Searching crystals of four elements for a target density

Using MACE-MPA-0 in MACE 0.3.16, we calculate the density of 11 crystals of four elements one at a time until we find one that reaches 8.24 g/cm³ within 0.30 g/cm³.

The mean atomic mass of each candidate is known beforehand and is listed below.

```
candidate,structure,mean atomic mass (u)
CaLiVF6,P-31c,23.55
GaIn2TlTe6,P-6m2,126.93
Co5Ru2Si2Ge2,P3m1,63.48
CoPdPt2Si8,R-3m,65.02
TaBiP4O10,Pc,42.11
Y6ScAlN8,P2/m,44.84
HfVCN,R3m,63.86
Mg3Zn5Se4S4,Pm,52.75
PtIrRuW,Pmm2,168.05
CuIr2P2I2,F-43m,109.10
HfTiV2O8,Pm,38.02
```

Within crystals of four elements, earlier results show that a higher density is mostly found together with a higher mean atomic mass, and we let this guide the choice.

We start with Mg3Zn5Se4S4, whose density comes out as 3.78 g/cm³. Since the value is too low, the search turns to a higher mean atomic mass, choosing CuIr2P2I2 (109.10 u). It gives 8.34 g/cm³. Since this is within the tolerance of the target, this crystal is the one we were looking for.